Objective: a Debye temperature of 269.64 K ± 3.00 K among 8 crystals that contain chlorine. Method: vdW-DF-cx in SIESTA, one candidate per run. The mean nearest-neighbour distance of each candidate is known from earlier calculations and is listed below.

| candidate | mean nearest-neighbour distance (Å) |
|---|---|
| Cs3BrCl2 (Immm) | 3.4763 |
| KHgCl3 (cubic perovskite) | 2.8169 |
| Cs3RbCl4 (Im-3m) | 3.4572 |
| K5ICl4 (R-3m) | 3.2045 |
| LaYCl6 (P-6) | 2.8530 |
| CsRb3Cl4 (Im-3m) | 3.3899 |
| CsSnCl3 (cubic perovskite) | 3.0223 |
| LiNbCl6 (R-3) | 2.3940 |

For crystals that contain chlorine, earlier results link a larger mean nearest-neighbour distance to a mostly lower Debye temperature. The next candidate is chosen on that basis. CsRb3Cl4 is calculated first and gives 210.71 K. The result is too low. LaYCl6, with a smaller mean nearest-neighbour distance (2.8530 Å), follows and gives 271.08 K. The value agrees with 269.64 K within tolerance, which identifies this crystal as the one being searched for.